### Adjusting strain along [111] under uniaxial stress to reach a chosen uniaxial stress in PtSn2 (fluorite)

The task was to determine at which strain along [111] under uniaxial stress PtSn2 (fluorite) has a uniaxial stress of -1.47 GPa to within 0.30 GPa. I answered it with PBEsol runs in the unnamed plane-wave code. Only the settings -3, -1.5, +1.5 and +3 % are open to me for calculations.

At +1.5 %, the first result was 1.12 GPa. So far the result is too high. It is known that more stretching needs more tensile stress. On that basis I continued with -3 %, which gave -2.83 GPa.

The linear estimate from the two latest runs is -1.5 %. Taking the nearest setting, -1.5 %, I obtained -1.36 GPa. The result lies within the tolerance of the target, so no further runs are needed.